# Tuning the minimum direct gap of AlGa2As3 (P3m1) through the biaxial strain in the (10-10) plane

We want the biaxial strain in the (10-10) plane at which AlGa2As3 (P3m1) has a minimum direct gap of 1.418 eV, give or take 0.004 eV. To find it we run HSE06 calculations with VASP. The crystal structures were relaxed beforehand with PBE, and these calculations start from those structures. Keep in mind, though, that runs are possible at -2.4, -1.6, -0.8 and 0 % and nowhere in between.

Our opening run at 0 % yields 1.340 eV. An extreme setting was tried first, and its value is too low. The search therefore moves to the remaining side, starting with -0.8 %, which yields 1.380 eV. Drawing a straight line through the last two points puts the target near -1.56 %, so we go to -1.6 %, the closest available setting, and get 1.408 eV. Right direction, not enough distance, so we push on to -2.4 %, which gives 1.421 eV. That is close enough, and with four runs made the search is finished. For exactly 1.418 eV, interpolation between the runs gives about -2.215 %.